Target: a work function of 6.07 eV for TiSnSeS3 (single layer), with a tolerance of 0.01 eV. We vary the biaxial strain in its plane and calculate each case with r2SCAN+rVV10 in VASP. Structure relaxation was done first, with LDA, and the values here build on those structures. The available runs are at 0, +1, +2 and +3 % only.

Run one, at 0 %: 5.99 eV. The first run used a setting at the end of the range. Its result was too low. Only settings on one side remain. The next run uses +2 %. It gives 6.17 eV. Drawing a line through the last two points puts the target near +0.9 %. We take +1 %, the closest option, and get 6.07 eV. This is close enough to 6.07 eV, within the tolerance. The search ends after three runs.